Adjustment of biaxial strain in the (0001) plane to reach a target mean nearest-neighbour distance in Si5Ge2Sn (P3m1)

The aim is to determine at which biaxial strain in the (0001) plane the mean nearest-neighbour distance of Si5Ge2Sn (P3m1) reaches 2.4271 Å, within 0.0010 Å. This is addressed with calculations at the rev-vdW-DF2 level in CP2K. Calculations are available only at -1.6, -0.8, 0, +0.8 and +1.6 %.

The first run, at 0 %, gives 2.4224 Å. So far the result is too low. It is known that stretching a crystal usually moves its atoms apart. The search therefore moves to +0.8 %, and the result there is 2.4274 Å. The result meets the target of 2.4271 Å within the tolerance, so the search stops after two runs. If interpolated between the runs, a value of exactly 2.4271 Å is obtained at approximately +0.752 %.